Here we search for the biaxial strain in the (001) plane that brings the volume per atom of ZrHf3C2N2 (C2/m) to 12.031 Å³ within 0.040 Å³, using PBE in VASP. Only -2.4, -1.2, 0, +1.2 and +2.4 % can be chosen as settings for a run.

At 0 %, the starting point, the result is 12.244 Å³. So far the result is too high. We know that stretching a crystal usually gives it more volume, and this tells us which side to move to. The next setting is -2.4 %, and it gives 11.818 Å³.

Drawing a straight line through the last two points, we expect the target at about -1.2 %. At -1.2 %, the nearest setting we can use, the result is 12.028 Å³. That is within the tolerance, and the search ends here.